Calculations with r2SCAN in VASP 6.6.1 were run to find the pressure that brings the minimum direct gap of CsHgF3 (cubic perovskite) to 3.959 eV, within 0.070 eV. For this search, the permitted settings are 0, 2.5, 5 and 10 GPa and no others.

The first run, at 0 GPa, gives 3.335 eV. Because the opening run already used the outermost setting and came out too low, the search could move in one direction only. The next run used 2.5 GPa, with the result 3.571 eV. A straight line through the last two runs reaches the target at about 6.6 GPa. The nearest available setting is 5 GPa, which gives 3.778 eV. The last step went the right way but not far enough, so the next run is at 10 GPa, further on. It gives 4.128 eV. Although 3.959 eV lies between the results for 5 GPa and 10 GPa, two neighbouring settings, neither is within the tolerance, and the search stops without a match. The nearer is 10 GPa, giving 4.128 eV. Linear interpolation between them reaches the target at about 7.6 GPa.

In the table that follows, each run is given in the order in which it was performed.

```
pressure (GPa)  minimum direct gap (eV)
0                                 3.335
2.5                               3.571
5                                 3.778
10                                4.128
```